Matching a set minimum direct gap within a group of crystals that contain selenium

Calculations with HSE06 in the unnamed plane-wave code search 11 crystals that contain selenium for a minimum direct gap of 1.56 eV, within 0.05 eV. One candidate is calculated at a time. Before the calculations, all structures were relaxed with PBE+D3(BJ).

Each candidate's mean atomic mass is known beforehand, as listed below.

```
candidate,mean atomic mass (u)
WSe3 (P4/ncc),105
Al2TeSe (R3m),65
GaSe (R3m),74
In2TeSe (R3m),109
InSe (P6_3/mmc),97
WMoSe4 (C2/m),99
Ga2TeSe (R3m),87
MoSeS (P6_3mc),69
Ga8Se7S (Cm),71
Ga3InSe4 (P3m1),80
ZrSe2 (CdI2 type),83
```

For crystals that contain selenium, earlier results link a higher mean atomic mass with a smaller minimum direct gap in most cases. The choice of the next candidate followed this rule. The first candidate is WSe3. Its minimum direct gap is 0.75 eV. This is too low. A crystal with a lower mean atomic mass is next. This is Ga3InSe4, with a mean atomic mass of 80 u. It gives 1.44 eV. By a linear estimate, the target lies at a mean atomic mass of about 76 u. The nearest candidate left is GaSe (74 u). It gives 1.58 eV. The crystal meets the condition. The search took three runs.